A search for bulk modulus among crystals of space group Imm2

Here we search 11 crystals of space group Imm2 for a bulk modulus of 76.41 GPa, to within 9.00 GPa. Each candidate is calculated in turn with PET-OMAD-S, using UPET.

For every candidate, earlier calculations provide the volume per atom, listed below.

<table>
<tr><th>candidate</th><th>volume per atom (Å³)</th></tr>
<tr><td>Si7C3</td><td>13.54</td></tr>
<tr><td>Ta2Nb4AsP5</td><td>15.80</td></tr>
<tr><td>La2AlPtGe2</td><td>22.79</td></tr>
<tr><td>ZnCdHgS3</td><td>22.92</td></tr>
<tr><td>GaIn4N5</td><td>14.63</td></tr>
<tr><td>AlCuPt</td><td>13.36</td></tr>
<tr><td>Ta2NbV2C5</td><td>10.15</td></tr>
<tr><td>Cd2HgSeS2</td><td>26.00</td></tr>
<tr><td>Zr3Hf3N8</td><td>13.13</td></tr>
<tr><td>HfTaWC3</td><td>11.05</td></tr>
<tr><td>Al3AsP2</td><td>21.22</td></tr>
</table>

In earlier results for crystals of space group Imm2, a lower bulk modulus mostly came with a larger volume per atom, so the volume per atom serves as a guide. The search opens with Si7C3, and the result is 138.22 GPa. Above target. Next is Ta2Nb4AsP5, chosen for its larger volume per atom (15.80 Å³), and it gives 181.35 GPa. The value for Ta2Nb4AsP5 drifted away from the target despite its volume per atom. So volume per atom is not all that matters, and the search carries on. With the value too high, the next candidate is La2AlPtGe2, with a larger volume per atom (22.79 Å³). It yields 80.33 GPa. That matches 76.41 GPa closely enough, so this crystal is the one.